A band gap of 0.573 eV, within 0.002 eV, was sought for CrBrO (single layer) by varying the biaxial strain in its plane. All runs were performed with optB86b-vdW in VASP 6.6.1. Relaxation of the crystal structures had been carried out with PBEsol before these calculations. Calculations can be performed only at the following settings: -3, -1.5, 0, +1.5 and +3 %.

The calculation at 0 %, the first of the series, gave 0.545 eV. As the value was too low and the direction of change was not yet known, a second run was made at -3 %. It gave 0.460 eV. A linear estimate from the last two runs places the target near +1.0 %. The run was made at +1.5 %, the closest setting available, and gave 0.569 eV. Since the last step approached the target without reaching it, the setting was moved further, to +3 %, yielding 0.579 eV. No setting was found to meet the target. Results for +1.5 % and +3 %, which are adjacent among the available settings, enclose 0.573 eV, yet both lie outside the tolerance. Linear interpolation places the target near +2.1 %. The closest result, 0.569 eV, was obtained for +1.5 %.